## Finding the pressure that gives SiO2 (rutile) the wanted lattice parameter c

The question here is at which pressure the lattice parameter c of SiO2 (rutile) reaches 2.6711 Å, within 0.0010 Å. Calculations with PBE in Quantum ESPRESSO are used to answer it. Calculations can be run only at the following settings: 0, 3, 6, 9 and 12 GPa.

Starting at 0 GPa, the calculation gives 2.6909 Å. The value so far is too high. Since pressure usually shortens the lattice parameters, the next run moves to 6 GPa, which gives 2.6808 Å. From the last two runs, a linear estimate places the target near 11.8 GPa. The run at 12 GPa, the nearest available setting, gives 2.6704 Å. This meets the tolerance, and no further runs are needed.